The task is to find the biaxial strain in the (001) plane that gives Ga5As4P (I-4) an in-plane stress of 0.6 GPa, to within 0.1 GPa. The runs use GFN1-xTB in tblite. Calculations are available only at the following settings: -1.5, -0.75, +0.75 and +1.5 %.

At +1.5 %, the result is 1.2 GPa. The value so far is too high. Since more stretching needs more tensile stress, the next run moves to +0.75 %, which gives 0.6 GPa. This lies within the tolerance of the target, so the search ends after two runs.